It is to be found which of 8 crystals of space group Cc that contain sulfur reaches a band gap of 2.512 eV to within 0.050 eV. For this, PBEsol calculations in VASP are run on one candidate at a time. For all candidates, the mean atomic mass is known in advance. The values are given in the following table.

\begin{tabular}{lr}
\hline
candidate & mean atomic mass (u) \\
\hline
Cd3TeSeS & 96.0 \\
Cu2SnS3 & 57.0 \\
Cu2GeS3 & 49.3 \\
BiSbS3 & 85.4 \\
Cd2SeS & 84.0 \\
Cu2SiS3 & 41.9 \\
Hg2SeS & 128.1 \\
BaB2S4 & 41.0 \\
\hline
\end{tabular}

The selection is guided by a trend seen in earlier results for crystals of space group Cc that contain sulfur: where the mean atomic mass is higher, the band gap is mostly smaller.

A first calculation was made for Cu2GeS3, giving 0.173 eV. Since the result was too low, BaB2S4 was chosen next for its lower mean atomic mass of 41.0 u. A value of 2.529 eV was obtained. This is the crystal that was looked for, and no further candidates are examined. In total, two runs were required.